Selecting among crystals of space group P3m1 that contain carbon by Fermi velocity

The goal is a Fermi velocity of 2.056 ×10⁵ m/s, within 0.100 ×10⁵ m/s, and the candidates are 10 crystals of space group P3m1 that contain carbon. Calculations with PW91 in FLEUR MaX-R8.1 are done for one candidate at a time. All calculations used structures that had been relaxed beforehand with PBEsol.

The table below lists the mean atomic mass of each candidate, which is already known.

```
candidate  mean atomic mass (u)
TiNbCN                       42
NbCrC                        52
TiTaCN                       64
WMoC                         97
ZrNbCN                       53
HfNbCN                       74
Nb2CN                        53
TiMoC                        52
TaNbCN                       75
TiVCN                        31
```

The selection is guided by a trend seen in earlier results for crystals of space group P3m1 that contain carbon: a higher mean atomic mass mostly comes with a higher Fermi velocity.

We start with TiNbCN, which gives 2.440 ×10⁵ m/s.

Since the value is too high, the next choice is TiVCN, with a lower mean atomic mass of 31 u. The result is 2.137 ×10⁵ m/s.

With this result, the search for a crystal near 2.056 ×10⁵ m/s is complete.